Finding the biaxial strain in the (100) plane at which YNbO4 (P2_1) reaches a target band gap

The question: at which biaxial strain in the (100) plane does the band gap of YNbO4 (P2_1) reach 2.522 eV, within 0.009 eV? We answer it with PBEsol calculations in VASP. The available settings are -2.4, -1.6, -0.8 and 0 %. No other values can be run.

First run: 0 %. Result: 2.572 eV.

The first run used the setting at one end of the range, and its value came out too high. Only settings on one side remain, so −1.6 % is next. It gives 2.460 eV.

The last two runs define a straight line. It meets the target at roughly −0.71 %. At −0.8 %, the nearest setting, we get 2.525 eV.

This is within the tolerance. The search ends after three runs.